# Crystals that contain indium: a search by mean nearest-neighbour distance

Which of 15 crystals that contain indium has a mean nearest-neighbour distance of 3.0074 Å, within 0.0400 Å? I calculate the mean nearest-neighbour distance with PET-MAD-S 1.6 in UPET, one candidate at a time. The mean atomic mass of each candidate is already known and listed below.

```
candidate          mean atomic mass (u)
InC (P6_3/mmc)                     63.4
In2TeS (R-3m)                      97.3
LiInPCl (P-6m2)                    47.0
In3AsP2 (Pmm2)                     80.2
YSc2In2N5 (Imm2)                   47.8
AlInBi2 (Pmmm)                    139.9
Ti3InC (Pm-3m)                     54.1
Al3Ga2InN6 (Pm)                    34.9
AlGaIn4Sb6 (P3m1)                 107.2
InPt6As (P4/mmm)                  170.0
BaInPt (P-6m2)                    149.1
In4As3P (Amm2)                     89.4
AlGa2InSb4 (Pm)                    96.0
AlGaIn2O6 (R3)                     42.2
Sc2AlIn3N6 (Pmm2)                  45.4
```

To pick candidates, I rely on what earlier results show for crystals that contain indium: those with a higher mean atomic mass mostly have a larger mean nearest-neighbour distance.

My first calculation is for Ti3InC, which gives 2.2889 Å. Since the value is too low, I move to AlInBi2, whose mean atomic mass is higher at 139.9 u. The result is 3.0442 Å. This is the crystal I was after, which ends the search.